### Strain along the line at right angles to a shortest lattice vector under uniaxial stress as a handle on the band gap of GaS (single layer)

Task: find the strain along the line at right angles to a shortest lattice vector under uniaxial stress at which the band gap of GaS (single layer) reaches 2.25 eV, within 0.01 eV. Each trial is a PW91 calculation in FLEUR. Before these calculations, the structures had been relaxed with another method, PBE. The settings that can be run are -0.5, 0, +0.5 and +1 %, and nothing in between.

The search begins at 0 %, which gives 2.30 eV. At this point the result is too high, but one run cannot show the direction. A second run at +1 % yields 2.20 eV. Taking a straight line through the last two points, the target falls at about +0.50 %. Running at the nearest setting, +0.5 %, gives 2.25 eV. Since this is within the tolerance, no further runs are needed. In total the search took three runs.